# Finding a target ionisation energy among films that contain magnesium

PBE calculations in the unnamed plane-wave code are used to find, among 9 films that contain magnesium, one with an ionisation energy of 6.126 eV. A result within 0.030 eV counts as a match. Candidates are calculated one by one. Earlier calculations give the band gap of each candidate. They are listed below.

| candidate | crystal structure | film | band gap (eV) |
|---|---|---|---|
| MgCd4Te4S(010) | Cm | 4.6 Å | 2.14 |
| Mg5TeSe3S(100) | Imm2 | 4.3 Å | 2.49 |
| MgSiP2(110) | I-42d | 4.1 Å | 1.42 |
| MgCdSe2(11-20) | R3m | 10.8 Å | 1.81 |
| Mg2ZnCdO4(010) | Amm2 | 12.0 Å | 1.05 |
| Mg3HgSeS3(11-20) | P3m1 | 4.1 Å | 2.60 |
| Mg4Zn3O7(100) | C2/m | 9.5 Å | 1.55 |
| MgGeN2(11-20) | P3m1 | 6.5 Å | 1.04 |
| Mg2ZnHgO4(010) | Amm2 | 12.0 Å | 0.51 |

Earlier data on films that contain magnesium link the band gap to the ionisation energy. A larger band gap there mostly means a higher ionisation energy. This directs the search.

The first candidate is Mg4Zn3O7(100). Its ionisation energy comes out at 4.401 eV. The result is below the target. The next candidate should have a larger band gap. Mg3HgSeS3(11-20), at 2.60 eV, gives 6.108 eV. This crystal is the match. The search took two runs.